Calculations with GFN1-xTB, performed in tblite, are used to locate the biaxial strain in the (010) plane at which W3MoSe8 (Pmm2) has an in-plane stress of 1.56 GPa, within 0.30 GPa. Calculations are available only at the following settings: -1.5, -0.75, +0.75 and +1.5 %.

The first run, at -0.75 %, gives -1.43 GPa. It is well established that more stretching needs more tensile stress. As the current result was too low, the setting +1.5 % was the sensible next choice, and it returned 2.72 GPa. On a linear estimate from the last two runs, the target lies near +0.87 %. The nearest setting on offer is +0.75 %, with a result of 1.41 GPa. With this result inside the tolerance, the search is complete after three runs.